The task was to find the strain along [001] under uniaxial stress that brought the uniaxial stress of CoIrSi2 (P2_1) to -4.4 GPa, within 0.4 GPa. Calculations were done with PBE in VASP. Only the settings -2.4, -1.2, +1.2 and +2.4 % were accessible to the calculations.

At +1.2 %, the first result was 1.6 GPa.

So far the value had been too high. As more stretching needs more tensile stress, the search continued at -2.4 %, where the result was -4.4 GPa. That result lay close enough to the target of -4.4 GPa, so no further runs were made.